This search targets a minimum direct gap of 1.469 eV, within 0.050 eV, for SiGe (Pmma), varying the thickness of a hydrogen-capped film with (100) faces. All runs use PBEsol in GPAW 26.7.0. Calculations are available only at the following settings: 3.9, 5.9, 7.9 and 9.8 Å.

A first calculation at 3.9 Å gives 2.097 eV.

The first run used the extreme setting at one end of the available range, and its value was already too high. Only settings on one side of it could therefore bring the value down, and the next run used 7.9 Å, which gave 1.177 eV.

Since the results at 3.9 Å and 7.9 Å bracket the target, a run is made at 5.9 Å, which lies between them. It gives 1.461 eV.

The deviation from the target is within the tolerance. The search therefore ends.

All runs are collected in the following table in the order of execution.

```
thickness (Å)  minimum direct gap (eV)
3.9                              2.097
7.9                              1.177
5.9                              1.461
```